## Tuning the in-plane stress of YSc2AlN4 (I-4m2) by biaxial strain in the (001) plane

The aim is to find the biaxial strain in the (001) plane at which YSc2AlN4 (I-4m2) has an in-plane stress of 2.63 GPa, to within 0.60 GPa. Calculations were carried out with PBEsol in VASP. Calculations are available only at -1.5, -0.75, +0.75 and +1.5 %.

A first calculation at −0.75 % gives a value of −3.19 GPa. So far the value is too low. It is known that more stretching needs more tensile stress. The search therefore continues with +0.75 %, and the result is 2.90 GPa. This value meets the target within the tolerance, and the search is therefore complete. By interpolation between the calculated points, the value 2.63 GPa corresponds to approximately +0.683 %.